**Which biaxial strain in the (0001) plane gives AlBN2 (P3m1) the wanted band gap**

At which biaxial strain in the (0001) plane does the band gap of AlBN2 (P3m1) reach 5.759 eV, within 0.010 eV? We answer this with G0W0@PBE calculations in VASP. The crystal structures come from a prior relaxation with PBEsol. The available runs cover -0.75, 0, +0.75 and +1.5 % and no other settings.

We start at 0 % and obtain 5.574 eV. To find the direction after a result below the target, we run at +1.5 % and obtain 5.766 eV. This lies within the tolerance of the target, so the search ends here.